# Finding the biaxial strain in the (11-20) plane that gives Ti4VN5 (R-3m) a wanted mean nearest-neighbour distance

At which biaxial strain in the (11-20) plane does the mean nearest-neighbour distance of Ti4VN5 (R-3m) reach 2.0946 Å, within 0.0005 Å? We answer this with PBEsol calculations in VASP. Only the settings 0, +0.75, +1.5 and +2.25 % are available for runs.

The search begins at 0 %, which gives 2.0845 Å. The value is too low. Since stretching a crystal usually moves its atoms apart, the next setting to try is +1.5 %, which gives 2.0910 Å.

Draw a straight line through the last two results: it hits the target near +2.33 %. The nearest setting we can use is +2.25 %, and it gives 2.0947 Å. That is close enough to the target of 2.0946 Å, and we are done after three runs.